### Locating the share of Ti replaced by Hf at which TiO2 (P4_2/mnm) attains a required volume per atom

The aim here is to find the share of Ti replaced by Hf for which TiO2 (P4_2/mnm) has a volume per atom of 10.6 Å³, to within 0.1 Å³. Calculations were carried out with VASP at the PBE level. Runs are available at 0, 25, 50, 75 and 100 % and at no other settings.

The initial setting of 100 % results in 12.7 Å³. Since the first run was made at an extreme setting and the value obtained was too high, the remaining settings all lie on one side. Of these, 50 % is the next, and it gives 11.7 Å³. The change is in the correct direction but too small. A run at 25 %, further along, gives 11.2 Å³. As the value moved towards the target without reaching it, we went on to 0 %, where the result is 10.7 Å³. This meets the target within the tolerance, and the search is therefore complete.